## In-plane stress of Cr2AlC (P6_3/mmc) tuned by biaxial strain in the (10-10) plane

Goal: an in-plane stress of 7.698 GPa (within 0.900 GPa) for Cr2AlC (P6_3/mmc), to be reached by adjusting the biaxial strain in the (10-10) plane. All runs used PBEsol in VASP. The runs were limited to -2, -1, +1 and +2 %. No other settings were possible.

A first calculation at -2 % gave -9.691 GPa. Since the value was too low and more stretching needs more tensile stress, the setting was moved to +1 %. That run gave 4.323 GPa.

A straight line through the last two runs reached the target at about +1.7 %. The nearest available setting was +2 %, which gave 8.297 GPa. The search ended here, since the result was inside the tolerance. Total: three runs.